A target density of 6.893 g/cm³ for LiHgP (half-Heusler), within 0.010 g/cm³, is approached by varying the biaxial strain in the (111) plane, with each run computed using PBE+D3(BJ) in CP2K. Runs could be performed at 0, +1, +2 and +3 % only.

The first run, at 0 %, gives 7.082 g/cm³.

The value obtained so far was too high. Since stretching a crystal usually lowers its density, the search was moved to +2 %, where 6.890 g/cm³ was obtained.

The tolerance is therefore satisfied, and the search was completed after two runs.